**Looking for the biaxial strain in the (0001) plane that gives Al2SbAs (R3m) the wanted strain normal to the plane**

Goal for Al2SbAs (R3m): find the biaxial strain in the (0001) plane at which its strain normal to the plane reaches -0.3 %, within 0.1 %. We calculate this with r2SCAN in VASP. The available settings are limited to -1.5, -0.75, +0.75 and +1.5 %, and the answer must be sought among these.

Starting point -1.5 %, result 0.8 %.

The value so far is too high. Since a crystal that is stretched in a plane usually gets thinner across it, the next run uses +0.75 %, which gives -0.4 %.

Close enough to -0.3 %, so we're done.

For the record, interpolation between runs puts exactly -0.3 % at about +0.562 %.